An ionisation energy of 4.462 eV, to within 0.040 eV, is wanted from among 9 films with (100) faces that contain carbon. The ionisation energy is worked out in CP2K with PBE, one crystal at a time. The structures had been relaxed beforehand with PBEsol. From earlier calculations, the candidates have the following values of band gap.

```
candidate,crystal structure,film,band gap (eV)
Si3GeC2(100),Imm2,6.2 Å,0.44
BaCO3(100),C2/m,6.7 Å,3.92
Zr4As4C(100),I4/mmm,4.6 Å,0.55
Si4GeC(100),Imm2,3.6 Å,0.32
Si5C(100),Imm2,3.5 Å,0.89
Si2Ge2SnC(100),Imm2,3.6 Å,0.80
Si3Ge2C(100),Imm2,3.6 Å,0.81
Si2GeC(100),Pmn2_1,6.7 Å,0.36
Hf4P4C(100),I4/mmm,4.5 Å,0.57
```

Earlier results for films with (100) faces that contain carbon show that those with a larger band gap mostly have a higher ionisation energy. This guides the choice here, though the rule is drawn from films with (100) faces that contain carbon only.

1. For Si4GeC(100), the first candidate, the ionisation energy is 4.378 eV.
2. The result falls short. Choosing a larger band gap leads to Hf4P4C(100) (0.57 eV), which gives 4.452 eV.

Having found the crystal that meets the target, the search stops after two runs.